The aim here is to find the biaxial strain in the (001) plane at which HfPbO3 (I4/m) has a density of 8.39 g/cm³, within 0.02 g/cm³. The calculations use PBEsol in VASP. The available runs cover 0, +1, +2 and +3 %, and nothing in between or beyond.

The search begins at 0 %, with a result of 8.69 g/cm³. So far the result is too high. We know that stretching a crystal usually lowers its density, so the search moves to +1 %. That run gives 8.54 g/cm³.

From the last two runs, a linear estimate gives roughly +2.0 %. The next run is at +2 %, the nearest available, and gives 8.40 g/cm³. That is within the tolerance, so the search stops here.